### Locating a target formation energy among crystals of space group Cmmm

The question is which of 10 crystals of space group Cmmm has a formation energy of -2.0043 eV/atom, within 0.0900 eV/atom. The formation energy is calculated for one candidate at a time with r2SCAN in the unnamed code.

The table below lists the volume per atom for each candidate, taken from earlier calculations.

<table>
<tr><th>candidate</th><th>volume per atom (Å³)</th></tr>
<tr><td>NbGeO4</td><td>10.525</td></tr>
<tr><td>BaSrPb2O6</td><td>15.332</td></tr>
<tr><td>NbRuO4</td><td>11.271</td></tr>
<tr><td>MnCd2Re5Ge4</td><td>17.844</td></tr>
<tr><td>TaIrO4</td><td>11.287</td></tr>
<tr><td>TiSiO4</td><td>9.091</td></tr>
<tr><td>TiNbRu2O8</td><td>10.900</td></tr>
<tr><td>InSbSe4</td><td>27.974</td></tr>
<tr><td>HfTiSi2</td><td>15.944</td></tr>
<tr><td>Al2In2SbAs2P</td><td>21.512</td></tr>
</table>

Guiding the choice is a trend seen in earlier results for crystals of space group Cmmm, where a larger volume per atom mostly goes with a higher formation energy.

For BaSrPb2O6, the first candidate, the formation energy comes out as -1.8917 eV/atom.

Since the result is above the target, the next candidate has a smaller volume per atom. The choice is TaIrO4 (11.287 Å³), which gives -2.0140 eV/atom.

Here the search stops, since this crystal meets the target within the tolerance.